**Looking for the right minimum direct gap among crystals that contain oxygen**

Which of 11 crystals that contain oxygen has a minimum direct gap of 5.1 eV, within 0.1 eV? To find out, we calculate the minimum direct gap with HSE06@PBE in GPAW, one candidate at a time. For the geometry, an earlier relaxation with PBEsol was used. To guide the search, the mean atomic mass of each candidate is listed below:

```
candidate    structure  mean atomic mass (u)
Li2CdSiO4         C2/m                    27
LiHgAs3O6           R3                    48
LaAlSi2O7           C2                    30
SrLi2Nb2O7      I4/mmm                    33
Na2HfMoO6           R3                    42
NaLa2TaO6       P2_1/c                    58
CaLiNbPbO6       F-43m                    44
AlAgPt3O8          R3m                    65
ZrSi3O8           Cmmm                    25
CdGeO3            R-3c                    47
Li2PbO2     P2_12_12_1                    51
```

Among crystals that contain oxygen, a higher mean atomic mass has mostly gone together with a smaller minimum direct gap in earlier results. That helps decide which candidate to try.

The first candidate is AlAgPt3O8, with a minimum direct gap of 2.8 eV.

Since the value falls short, we look for a lower mean atomic mass and choose CaLiNbPbO6, with 44 u. Its result is 3.9 eV.

The value lies below the target. A crystal with a lower mean atomic mass should help, so SrLi2Nb2O7 (33 u) is next, giving 4.0 eV.

That falls short of the target, which points to a lower mean atomic mass. The choice is ZrSi3O8, with a mean atomic mass of 25 u, and it comes out at 5.1 eV.

This crystal fits the target of 5.1 eV, and the search ends here.